### Locating a crystal of a given band gap among crystals of space group I-4m2 that contain arsenic

We ask which of 11 crystals of space group I-4m2 that contain arsenic has a band gap of 0.5 eV, within 0.1 eV, and calculate the band gap one candidate at a time with r2SCAN+D3(BJ) in GPAW 26.7.0. We take the crystal structures as relaxed with PBEsol and do not relax them again. The following table lists the mean atomic mass, known beforehand for every candidate.

| candidate | mean atomic mass (u) |
|---|---|
| AlGa2SbAs2 | 73.0 |
| AlIn2AsP2 | 65.6 |
| GaTlAsP | 95.0 |
| Al3As2N | 40.8 |
| Ga2BSbAs2 | 70.3 |
| AlB2AsP2 | 30.9 |
| In3SbAs2 | 102.7 |
| Al3As2P | 43.6 |
| Al2GaAs3 | 58.1 |
| Al2InAs3 | 65.6 |
| Ga3AsP2 | 57.7 |

The search draws on earlier results for crystals of space group I-4m2 that contain arsenic, in which the band gap is mostly smaller where the mean atomic mass is higher.

The first candidate is Al2GaAs3, and its band gap comes out as 1.7 eV. Since the value lies above the target, we choose a higher mean atomic mass and calculate GaTlAsP (95.0 u), which gives 0.0 eV. The result falls short of the target. We therefore pick AlGa2SbAs2, whose mean atomic mass is lower at 73.0 u, and obtain 0.8 eV. The search rule, applied to the results so far, puts the mean atomic mass of the wanted crystal between 73.0 u and 95.0 u. No remaining candidate has a mean atomic mass in that window, so the screening stops here. The nearest value comes from AlGa2SbAs2, with 0.8 eV.